Which of these 10 crystals of space group Cm that contain sulfur has an effective hole mass of 0.50 mₑ, to within 0.07 mₑ? To find out, we calculate the effective hole mass for one candidate at a time, using PBE in CP2K.

The table below lists the band gap of each candidate, known from earlier calculations.

<table>
<tr><th>candidate</th><th>band gap (eV)</th></tr>
<tr><td>In8TeSeS6</td><td>1.207</td></tr>
<tr><td>In4TeSe2S</td><td>0.364</td></tr>
<tr><td>Si4SN4O</td><td>4.529</td></tr>
<tr><td>Zn8TeSeS6</td><td>0.745</td></tr>
<tr><td>Pb6TeSe3S2</td><td>0.324</td></tr>
<tr><td>Pb2SeS</td><td>0.321</td></tr>
<tr><td>VGaSb4S10</td><td>0.496</td></tr>
<tr><td>Zn4CdTe2Se2S</td><td>0.704</td></tr>
<tr><td>Tl3AsSe2S</td><td>0.858</td></tr>
<tr><td>Ge4SN4O</td><td>2.109</td></tr>
</table>

Earlier results for crystals of space group Cm that contain sulfur show that those with a larger band gap mostly have a larger effective hole mass as well. We can use this to guide our choice among the candidates.

The first candidate is In8TeSeS6. Its effective hole mass comes out as 0.83 mₑ. To bring the value down, a crystal with a smaller band gap is needed. Zn4CdTe2Se2S, with a band gap of 0.704 eV, gives 0.19 mₑ. A linear estimate from the last two results suggests a band gap of about 0.948 eV. Among the crystals still left, Tl3AsSe2S is nearest, at 0.858 eV. Its result is 0.48 mₑ. Because this result is within the tolerance, this crystal is the one we were looking for.